Selecting among crystals of four elements by density

This search covers 13 crystals of four elements. The goal is a density of 5.1 g/cm³ within 0.2 g/cm³, and candidates are calculated one after another using PBE+D3(BJ) in VASP 6.6.1.

We already have the mean atomic mass for all candidates, as listed here.

| candidate | structure | mean atomic mass (u) |
|---|---|---|
| ReWSeS3 | Cm | 90.87 |
| Zr4Hf3TaS16 | P3m1 | 66.43 |
| Nb2WMoSe8 | Imm2 | 91.45 |
| InBi2SbS6 | R3m | 84.69 |
| Mg6SbAsP2 | C2/m | 40.45 |
| CdGe2SnTe2 | R3m | 105.26 |
| MgAl2SnO6 | P-3m1 | 29.30 |
| InCuNF | R3m | 52.84 |
| Sc2TeSeO | R3m | 62.50 |
| GaAgTeSe | P-6m2 | 96.04 |
| GaInTeS | P-6m2 | 86.05 |
| Pt5Te4Se5S | P3m1 | 127.51 |
| Zr3HfP4I4 | P3m1 | 90.30 |

We rely on a trend seen earlier for crystals of four elements: where the mean atomic mass is higher, the density is mostly higher as well. This helps decide which candidate comes next.

We start with InBi2SbS6. It gives 5.8 g/cm³. Too high. We move to a crystal with a lower mean atomic mass, namely Zr4Hf3TaS16 (66.43 u), which gives 5.2 g/cm³. That result is within the tolerance, so this crystal is the one sought.